Selecting among point defects in crystals that contain palladium by their changes in volume per atom

The aim is to find, among 11 point defects in crystals that contain palladium, one with a change in volume per atom of 1.584 % to within 0.100 %. I compute the change in volume per atom for one candidate at a time using r2SCAN+rVV10 in VASP 6.6.1. The table gives the distance to the site's neighbours of every candidate, as obtained in earlier calculations.

```
candidate,crystal structure,defect,mean distance to neighbours (Å)
PdSe,NiAs type,"Au-doped, cell of 36 atoms",2.750
PdAs2,Pa-3,"Sb-doped, cell of 24 atoms",2.587
Pd2Te2SeS,Pm,"I-doped, cell of 24 atoms",2.760
PdBr2,C2/c,6.25% Te,2.518
FePd,R-3m,25% Ag,2.698
PdGeS3,C2/m,16.7% Pt,2.328
PdPt3,Cu3Au type,25% Cd,2.804
PdSe2,Pa-3,"Bi-doped, cell of 24 atoms",2.708
PdS,NiAs type,"As-doped, +2% biaxial strain in the (0001) plane, cell of 36 atoms",2.535
ZrPdWS6,Cm,"Bi-doped, cell of 27 atoms",2.988
LaPd2Sb2,P4/nmm,25% Ge,2.558
```

For point defects in crystals that contain palladium, earlier results indicate that the change in volume per atom is mostly larger where the distance to the site's neighbours is larger. This guides my choice. I begin with LaPd2Sb2 with 25% Ge and find a change in volume per atom of -3.709 %. The result falls short of the target. I therefore choose Bi-doped ZrPdWS6, whose distance to the site's neighbours is larger at 2.988 Å, and obtain 1.526 %. I therefore take this crystal as the one I was looking for, since its result meets the target within the tolerance. In total I made two runs.